# A search of crystals of three elements for a target effective hole mass

The task is to find, among 12 crystals of three elements, a crystal whose effective hole mass is 0.419 mₑ, allowing a deviation of 0.050 mₑ. We calculate the candidates one after another with PBE+D3(BJ) in GPAW 26.7.0. Before these calculations were made, the structures were relaxed with PBE.

For each candidate, the minimum direct gap is known from earlier calculations and is shown below.

```
candidate,structure,minimum direct gap (eV)
Al2AsP,R3m,2.10
Li3PS4,I-42m,2.79
Mg4Te3Se,P3m1,1.97
GaBP2,P3m1,0.96
Zn4Te3Se,P3m1,0.60
Ga3In2P5,Imm2,0.92
Ga5As4P,I-4,0.47
Lu2ZnS4,spinel,0.70
PbGeO3,R32,0.97
Lu2CdS4,spinel,1.12
Au2BrCl,I4_1md,2.01
Na2SO,P31m,1.55
```

To choose among the candidates, we can draw on earlier results for crystals of three elements. In these, crystals with a larger minimum direct gap mostly have a larger effective hole mass. Our starting candidate is Ga3In2P5, whose effective hole mass is found to be 0.181 mₑ. The result falls short of the target. Following the rule of thumb, we move to a larger minimum direct gap and calculate Lu2CdS4, whose minimum direct gap is 1.12 eV. The result is 0.445 mₑ. This is the crystal we were looking for, and the search ends here after two runs.